Search over biaxial strain in the (001) plane for ZrTiPb2O6 (P4mm). Goal: volume per atom 14.36 Å³ ± 0.02 Å³. Each run uses PET-OMat-S in UPET. The available settings are limited to -3, -2, -1 and 0 %.

At 0 % the result is 14.27 Å³. The first run used the setting at one end of the range, and its value came out too low. That leaves only the settings on one side, so −2 % is tried next. It gives 14.54 Å³. By a linear estimate the target lies at about −0.7 %. The next run is at the nearest available setting, −1 %: 14.35 Å³. The target was 14.36 Å³. This result is within tolerance, and the search stops here.